# Matching the mean nearest-neighbour distance of Ni3Si (Cu3Au type) to a goal through the pressure

Using PET-MAD-S 1.6 in UPET, we look for the pressure that brings the mean nearest-neighbour distance of Ni3Si (Cu3Au type) to 2.443 Å, with a tolerance of 0.001 Å. The available settings are limited to 0, 1.5, 3 and 6 GPa.

We start at 0 GPa and get 2.450 Å.

Our current value is too high, and pressure usually brings the atoms closer together. The search therefore moves to 3 GPa, which gives 2.440 Å.

The last two runs, joined by a straight line, put the target at roughly 2.1 GPa. At 1.5 GPa, the closest setting to that, the result is 2.445 Å.

Here the search finds no suitable setting. Neighbours 1.5 GPa and 3 GPa give results on either side of 2.443 Å, and both are outside the tolerance. The best we can do is 1.5 GPa, at 2.445 Å. Interpolating in a straight line between the two results, the target would be reached at about 2.1 GPa.